### Which of the crystals that contain titanium meets a set bulk modulus

Using SevenNet with SevenNet-l3i5, we calculate the bulk modulus of 15 crystals that contain titanium one at a time, until one reaches 64.8 GPa within 8.0 GPa.

Below, each candidate is listed with its volume per atom from earlier calculations.

\begin{tabular}{lrr}
\hline
candidate & structure & volume per atom (Å³) \\
\hline
Ti2TaMoCN3 & P3m1 & 10.5 \\
TiNbPb2O6 & P4/mmm & 13.2 \\
Ti2TaWSi4 & Pmm2 & 15.2 \\
TiTaRu2 & P4/mmm & 15.3 \\
SrHfTiPbO6 & Pmm2 & 13.6 \\
TiTa2V2C5 & I4/mmm & 10.3 \\
NaLaTi2O6 & P4/mmm & 12.0 \\
TiAlAs2 & P-4m2 & 24.3 \\
TiGe2SnO6 & P4/mmm & 12.4 \\
Y3TiO6 & R3 & 13.8 \\
TiBiO3 & cubic perovskite & 12.3 \\
Ca3TiAs2C & P-6m2 & 22.8 \\
Mg2Ti3SnO10 & Cm & 12.2 \\
Nd2Ti2SeO5 & P4/mmm & 14.5 \\
TiRh7 & Fm-3m & 14.3 \\
\hline
\end{tabular}

Among crystals that contain titanium, a larger volume per atom has mostly gone with a lower bulk modulus in earlier results, and the search uses this as a guide.

1. For TiTaRu2, the first candidate, the result is 257.9 GPa.
2. The value lies above the target. Next is TiAlAs2, whose volume per atom of 24.3 Å³ is larger, and it gives 68.7 GPa.

That matches the target of 64.8 GPa, and the search among crystals stops here.